## Share of Na replaced by Li as a handle on the mean nearest-neighbour distance of Na (hcp)

At which share of Na replaced by Li does the mean nearest-neighbour distance of Na (hcp) come to 3.10 Å, within 0.03 Å? Calculations with r2SCAN in GPAW answer this. The settings that can be run are 0, 33.3, 83.3 and 100 %, and nothing in between.

We start at 0 % and obtain 3.75 Å. Since the starting setting was an extreme one and its result came out too high, the search can only move in one direction. Trying 83.3 % gives 3.18 Å.

Next, a linear estimate from the last two runs gives about 95 %, so the run is made at 100 %. It gives 3.09 Å. Since this is within the tolerance, no further runs are needed. In total the search took three runs.